# Target maximum zone-centre phonon frequency without LO shift: a search over crystals of three elements

Which of 11 crystals of three elements has a maximum zone-centre phonon frequency without LO shift of 371 cm⁻¹, within 30 cm⁻¹? The maximum zone-centre phonon frequency without LO shift is calculated one candidate at a time with PET-MAD-S 1.6 in UPET 0.3.1.

For each candidate, the mean atomic mass is known in advance. The values are:

```
candidate     structure  mean atomic mass (u)
Sc2GaN3          I4/mmm                  33.6
TlAuAs2          P4/mmm                 137.8
NaBeAs     half-Heusler                  35.6
B5As2P3              C2                  29.7
CsAg2Cl3           Cmcm                  75.8
SiGe2Sn           I-42d                  73.0
InB3Sb4           P-43m                  79.3
Si3Ge3N8             Cc                  29.6
TaNbAl4              P2                  63.6
CsW2C6            Fd-3m                  63.6
W2MoN3               Cm                  84.3
```

Earlier results for crystals of three elements show that those with a higher mean atomic mass mostly have a lower maximum zone-centre phonon frequency without LO shift. This guides the choice.

We start with Sc2GaN3, which gives 659 cm⁻¹. To bring the value down, a crystal with a higher mean atomic mass is chosen. This is SiGe2Sn (73.0 u), which gives 382 cm⁻¹. That is within the tolerance, so this crystal is the one sought. The search took two runs.